Screening of crystals of three elements for a target Young's modulus

To identify a crystal with a Young's modulus of 49.8 GPa (tolerance 0.2 GPa) among 8 crystals of three elements, candidates were calculated sequentially with bond-order in LAMMPS 22 Jul 2025.

Values of volume per atom for each candidate, from earlier calculations, are listed below.

```
candidate          volume per atom (Å³)
ZnCd3Te4 (P-43m)                   32.3
ZnCdTe2 (R3m)                      30.7
Zn3CdTe4 (P-43m)                   29.0
Cd5Te4Se (R3m)                     32.7
Cd2TeSe (P-4m2)                    30.6
ZnCd2Te3 (Cm)                      31.7
Cd2TeSe (P3m1)                     30.7
Zn2CdTe3 (C222_1)                  29.5
```

Among crystals of three elements, a larger volume per atom has mostly been found together with a lower Young's modulus in earlier results. This trend is used to select candidates. For ZnCd3Te4, the first candidate, the calculated Young's modulus is 47.2 GPa. Below target. Next is ZnCdTe2, with a smaller volume per atom (30.7 Å³). Result: 49.9 GPa. This crystal is the one sought, and the search ends.